### Searching crystals of four elements for a target volume per atom

This entry identifies which of 13 crystals of four elements has a volume per atom of 12.7 Å³, within 0.5 Å³. It calculates the volume per atom for one candidate at a time with PBEsol in the unnamed plane-wave code.

The table below gives the known mean atomic mass for all candidates.

| candidate | mean atomic mass (u) |
|---|---|
| La2GaAg3O6 (C2/m) | 64 |
| Co2IrRuSi8 (Pmmm) | 53 |
| Mn3PtRu2Sb3 (P3m1) | 103 |
| NbVSiC (R3m) | 46 |
| ZrNb2MoN4 (P-6m2) | 54 |
| Al2GaInP4 (P-4m2) | 45 |
| GaIn2B3Sb6 (P3m1) | 89 |
| Sr2FeRuO6 (P4/mmm) | 43 |
| In3Au2PdSn6 (Cm) | 130 |
| Cu2AuPd6Sn3 (Pmmm) | 110 |
| AlGa3Hg2Se4 (Cm) | 95 |
| Zr2AuRhSn2 (R3m) | 120 |
| SiGeN2O (P2_1) | 29 |

The search relies on a trend from earlier results for crystals of four elements: where the mean atomic mass is higher, the volume per atom is mostly larger as well.

La2GaAg3O6 comes first and gives 16.3 Å³. That is too high, so the next candidate has a lower mean atomic mass: Sr2FeRuO6, with a mean atomic mass of 43 u. It gives 11.5 Å³. By a linear estimate, the target corresponds to a mean atomic mass of about 48 u. Of the candidates left, NbVSiC with 46 u comes closest and returns 12.6 Å³. This crystal is the one the search looks for, so the search stops here.